Using EAM in LAMMPS 22 Jul 2025, we look for the thickness of a film with (311) faces at which the mean nearest-neighbour distance of Au (fcc) comes to 2.66 Å, with a tolerance of 0.01 Å. For this question, the available settings are 3.7, 6.2, 8.6 and 11.1 Å, and we cannot compute any values in between.

At 6.2 Å, our first run yields 2.69 Å. The value lies above the target. Since a single run does not tell us the direction, we try 3.7 Å next and obtain 2.66 Å. This lies within the tolerance of the target, so the search ends after two runs.